**The band gap of LiAlO2 (R-3m) as a function of share of Al replaced by Ga**

Calculations with LDA in Quantum ESPRESSO are used to find the share of Al replaced by Ga at which the band gap of LiAlO2 (R-3m) comes to 5.7 eV, to within 0.2 eV. The underlying structures are those obtained from an earlier relaxation with PBEsol. Calculations are available only at 0, 33.3, 66.7 and 100 %.

Initially, a run is made at 66.7 %. It returns 4.5 eV. This is below the target. As a single run does not show which direction to take, a second run is made at 33.3 %. It gives 5.2 eV. The last two results, joined by a straight line, point to about 9 %. The nearest available setting is used, at 0 %, and gives 6.4 eV. Although 5.7 eV lies between the results for 0 % and 33.3 %, which are adjacent among the available settings, both results lie outside the tolerance. The best available setting is therefore 33.3 %, with 5.2 eV. Linear interpolation between the two gives approximately 19 % as the point where the target would be met.